# Al4As3P (R3m): solving for the biaxial strain in the (0001) plane that yields a given density

The question here is at which biaxial strain in the (0001) plane the density of Al4As3P (R3m) reaches 3.25 g/cm³, within 0.01 g/cm³. We answer it with PBEsol calculations in VASP. Calculations are possible at -3, -1.5, 0, +1.5 and +3 %, and at no other settings.

To begin, we calculate at 0 %. The result is 3.39 g/cm³.

The result so far is too high. Since stretching a crystal usually lowers its density, the next run moves to +3 %, which gives 3.25 g/cm³. That is close enough to 3.25 g/cm³, and the search ends after two runs.